# Mean nearest-neighbour distance of ZnHgTeSe (P3m1) as a function of thickness of a film with (11-20) faces

The mean nearest-neighbour distance of ZnHgTeSe (P3m1) was to be brought to 2.5243 Å, within 0.0009 Å, by choice of the thickness of a film with (11-20) faces. The runs used PET-MAD-S 1.6 in UPET. The set of settings was fixed in advance at 6.5, 8.6, 10.8 and 12.9 Å, so runs could be made at these values only.

A first run at 8.6 Å gave 2.5140 Å. The value was too low. With only one run, the direction was unknown, so a second run followed at 6.5 Å, giving 2.5083 Å. The step had led away from the target, and a run on the other side at 12.9 Å gave 2.5265 Å. The target lay between the results at 8.6 Å and 12.9 Å, so the next run was made at 10.8 Å, between the two. It gave 2.5240 Å. The value lay within the tolerance, which ended the search.